# GaInN2 (Cm): determination of the strain along [100] under uniaxial stress that yields a specified uniaxial stress

This section determines the strain along [100] under uniaxial stress required for GaInN2 (Cm) to reach a uniaxial stress of 1.380 GPa within 0.300 GPa. All runs were performed in UPET 0.3.1 at the PET-OMat-S level. Only the settings -1.6, -0.8, +0.8 and +1.6 % can be used for the runs.

The first setting tested was -0.8 %, giving -1.561 GPa.

It is known that more stretching needs more tensile stress. Because the current value is too low, +1.6 % was chosen next, and it yielded 2.992 GPa.

From a straight line through the last two points, the target is expected at approximately +0.75 %, so the nearest available setting, +0.8 %, was used next, giving 1.501 GPa.

The target of 1.380 GPa is thereby met within the tolerance, and the search was stopped.

A complete list of the runs, in the order in which they were performed, is given in the table below.

| strain (%) | uniaxial stress (GPa) |
|---|---|
| -0.8 | -1.561 |
| 1.6 | 2.992 |
| 0.8 | 1.501 |